Locating the pressure at which YVSe2O2 (P-4m2) reaches a set lattice parameter a

The question for YVSe2O2 (P-4m2) is which pressure gives a lattice parameter a of 3.6296 Å within 0.0050 Å. Runs with PBE in Quantum ESPRESSO 7.5 settle it. The setting can take the values 0, 1.5, 3 and 6 GPa, and runs at intermediate settings are not possible.

We start at 0 GPa and obtain 3.6636 Å. The value so far is too high. Since pressure usually shortens the lattice parameters, the next run moves to 3 GPa. It gives 3.6016 Å. Drawing a straight line through the last two points gives about 1.6 GPa. The nearest setting we can use, 1.5 GPa, yields 3.6297 Å. With this, the target is met and the search is complete.